Among 10 crystals that contain gallium, one with a band gap of 2.685 eV is wanted, to within 0.200 eV. The band gap is obtained for each candidate in turn with HSE06, using VASP. The structures used had previously been relaxed with r2SCAN.

Each candidate is listed below together with its mean atomic mass, which is already known.

```json
[
  {"candidate": "GaAl3N4", "structure": "Cc", "mean atomic mass (u)": 25.84},
  {"candidate": "GaS", "structure": "Pnnm", "mean atomic mass (u)": 50.89},
  {"candidate": "Ga2S3", "structure": "Imm2", "mean atomic mass (u)": 47.13},
  {"candidate": "Sc2GaInO6", "structure": "R3", "mean atomic mass (u)": 37.04},
  {"candidate": "AlGa6InSb8", "structure": "F-43m", "mean atomic mass (u)": 95.89},
  {"candidate": "Sr3Ga2Se6", "structure": "I4/mmm", "mean atomic mass (u)": 79.65},
  {"candidate": "GaIn3N4", "structure": "Pm-3m", "mean atomic mass (u)": 58.78},
  {"candidate": "MgGa2Se4", "structure": "I-42m", "mean atomic mass (u)": 68.52},
  {"candidate": "Ga6SbP5", "structure": "P3m1", "mean atomic mass (u)": 57.91},
  {"candidate": "AlGa7Sb4As4", "structure": "P3m1", "mean atomic mass (u)": 81.36}
]
```

Earlier results for crystals that contain gallium show that those with a higher mean atomic mass mostly have a smaller band gap. This trend, which holds for crystals that contain gallium, guides the choice of candidates. First, GaAl3N4 is calculated, giving a band gap of 4.925 eV. The result is above the target, which points to a crystal with a higher mean atomic mass. GaS, whose mean atomic mass is 50.89 u, gives 2.662 eV. The search therefore ends here, after two runs, with this crystal as the answer.